Objective: the biaxial strain in the (0001) plane at which ScInN2 (P3m1) has a maximum zone-centre phonon frequency without LO shift of 575.3 cm⁻¹, to within 2.0 cm⁻¹. Method: PBEsol as implemented in Quantum ESPRESSO. Calculations are available only at the following settings: -1.5, -0.75, 0, +0.75 and +1.5 %.

The search starts at −0.75 %, giving 567.9 cm⁻¹.
This is below the target. A second run at −1.5 % establishes the direction and gives 575.3 cm⁻¹.
The target of 575.3 cm⁻¹ is thus reached within tolerance after two runs.